## Finding the pressure that gives K2TeBrF6 (Fm-3m) a target change in volume per atom

Question: at which pressure does the change in volume per atom of K2TeBrF6 (Fm-3m) reach −7.8 %, within 0.4 %? We answer it with calculations using MACE-MPA-0 in MACE. The available settings are 1, 2, 3 and 4 GPa. There are no runs at any other setting.

At 3 GPa, the result is −10.0 %. 1 GPa next, since the result is too low and a single run shows no direction. It gives −4.6 %. A linear estimate from the last two runs gives about 2.2 GPa. The closest available setting is 2 GPa, and it gives −7.7 %. That is close enough to −7.8 %, within the tolerance, so the search ends after three runs.